The task was to find the biaxial strain in the (0001) plane that brought the mean nearest-neighbour distance of Ti2TaSiC2 (P6_3mc) to 2.249 Å, within 0.001 Å. Calculations were done with PBE in VASP 6.6.1. The search was limited to the settings for which runs were possible, namely 0, +0.75, +1.5 and +2.25 %.

The search began at +1.5 %, with a result of 2.244 Å.
Because stretching a crystal usually moves its atoms apart, and the value so far was too low, we moved to +2.25 %. It gave 2.249 Å.
It was within the tolerance, so the search stopped there.